At what thickness of a film with (100) faces does the density of states near the Fermi level of NbWSi4 (C2/m) reach 0.547 states/eV per atom, to within 0.020 states/eV per atom? We answer this with calculations using rSCAN in GPAW. The crystal structures had been relaxed beforehand with PBE. The settings at which a run can be made are 4, 8, 12.1 and 16.1 Å, and none besides.

The opening run is made at 4 Å, and it returns 0.804 states/eV per atom.

The opening run, at an extreme setting, gave too high a value. That leaves settings on a single side. Next is 8 Å, with a result of 0.535 states/eV per atom.

This meets the target of 0.547 states/eV per atom within the tolerance, and the search ends after two runs.